**Finding a crystal with a given effective hole mass among crystals of four elements**

This section searches 13 crystals of four elements for one with an effective hole mass of 0.541 mₑ, to within 0.040 mₑ. Candidates are calculated one at a time with r2SCAN in VASP. Before these calculations, the structures were relaxed with a different method, PBEsol. The band gap of each candidate, known from earlier calculations, is listed in the table below.

| candidate | structure | band gap (eV) |
|---|---|---|
| YSc2InN4 | I-4m2 | 1.162 |
| Y2Sc2GaN5 | R3m | 0.761 |
| ZrSnPb2O6 | Cm | 3.031 |
| Al3In4As4P3 | R3m | 0.984 |
| Rb2LiBiCl6 | P4/mmm | 1.879 |
| Li4YNbN4 | P2/m | 1.242 |
| WMoPb2O8 | I-4 | 3.022 |
| NaLaMg4Sb4 | P2/m | 0.817 |
| La2ScAlO6 | P4/mmm | 3.413 |
| Ba2SrTi3O9 | P4mm | 2.234 |
| BaCdSbF | P4/nmm | 0.551 |
| YScAl2O6 | P4/mmm | 2.206 |
| Y6ScGaN8 | P2/m | 0.724 |

The choice was guided by a trend seen in earlier results for crystals of four elements, namely that a larger band gap mostly comes with a larger effective hole mass. Starting with YSc2InN4, the calculated effective hole mass is 0.426 mₑ. As this is below the target, the next candidate is Li4YNbN4, whose band gap of 1.242 eV is larger. Its calculation yields 0.531 mₑ. The result agrees with the target of 0.541 mₑ within the tolerance, and the search among the crystals ends here.